To find a crystal with a band gap of 2.082 eV within 0.080 eV among 13 sheets that contain germanium, candidates are calculated one after another with PBE+D3(BJ) in CP2K. For each candidate, the mean nearest-neighbour distance is known from earlier calculations and appears in the following table.

| candidate | mean nearest-neighbour distance (Å) |
|---|---|
| GeC | 1.8712 |
| GeSn3S8 | 2.5289 |
| GeSnTe4 | 2.8705 |
| GaTlGe2Te2 | 2.6224 |
| GeSnC2 | 1.9205 |
| GeSn3C4 | 1.9701 |
| Ge3SnC4 | 1.8975 |
| GeSnSe4 | 2.6261 |
| GeSnS4 | 2.4682 |
| GeSnSe2S2 | 2.5350 |
| GePbSe2S2 | 2.5369 |
| GeAsSe | 2.4134 |
| SiGeSe2S2 | 2.3954 |

Earlier results for sheets that contain germanium show that those with a larger mean nearest-neighbour distance mostly have a smaller band gap, and this guides the choice of candidates.

For GeSn3C4, the first candidate, the result is 1.402 eV. Since the result falls short of the target, the next choice is GeC, whose mean nearest-neighbour distance of 1.8712 Å is smaller. It yields 2.105 eV. This is the crystal that matches 2.082 eV, found after two runs.